# Matching the volume per atom of NaScO2 (R-3m) to a target by changing the strain along [0001] under uniaxial stress

We search for the strain along [0001] under uniaxial stress that brings the volume per atom of NaScO2 (R-3m) to 12.14 Å³ ± 0.02 Å³. All runs use PBE in VASP. Calculations can be done at -2.4, -1.2, 0, +1.2 and +2.4 % only.

The search begins at -1.2 %, which gives 11.92 Å³. The value so far is too low. Since stretching a crystal usually gives it more volume, the next setting is +1.2 %. It gives 12.14 Å³. That is close enough to 12.14 Å³. No further runs are needed.